Target: a shear modulus of 365.30 GPa (within 0.80 GPa) for BN (wurtzite). The pressure is varied and each setting is calculated with PET-OMAD-S in UPET. The answer is limited to the computed settings, which are 0, 4, 8 and 16 GPa.

A first calculation at 0 GPa yields 359.40 GPa. Because the first run, at the end of the range, gave too low a value, all remaining candidates lie on one side. The next is 8 GPa, with a result of 370.10 GPa. A straight line through the last two runs reaches the target at about 4.4 GPa. The nearest available setting, 4 GPa, gives 365.53 GPa. This value is close enough to 365.30 GPa, so no further runs are needed. Total: three runs.

The table below gives every run in the order it was made.

```
pressure (GPa)  shear modulus (GPa)
0                            359.40
8                            370.10
4                            365.53
```